## The band gap of SiGeSn2O8 (Pmmm) as a function of strain along [100] under uniaxial stress

Using vdW-DF-C09 in SIESTA 5.4.2, we looked for the strain along [100] under uniaxial stress at which the band gap of SiGeSn2O8 (Pmmm) comes to 0.73 eV, allowing a deviation of 0.01 eV. All structures were relaxed with PBE before these calculations. Calculations are available only at -1.6, -0.8, 0, +0.8 and +1.6 %, so the answer is limited to these settings.

A first calculation at -1.6 % yields 0.79 eV.

With the first run at an extreme setting giving too high a value, there was only one way to go, and -0.8 % was run next, giving 0.73 eV. This is within the tolerance, which ends the search after two runs.